**BeO (P4_2/mnm): locating the biaxial strain in the (100) plane that yields a chosen minimum direct gap**

Using LDA in FLEUR MaX-R8.1, runs on BeO (P4_2/mnm) are made at several values of biaxial strain in the (100) plane until the minimum direct gap comes to 7.24 eV, within 0.02 eV. Prior to these calculations, all structures had been relaxed using HSE06. No settings other than 0, +1, +2 and +3 % could be computed in this series.

At +2 %, the result was 6.94 eV. As the value is too low and the direction is not yet known, a second point was calculated at +1 %. The result was 7.11 eV.

According to a linear estimate based on the last two runs, the target lies at about +0.2 %. The nearest possible setting is 0 %, and it gave 7.24 eV. The target is reached at 0 %, with 7.24 eV, after three runs.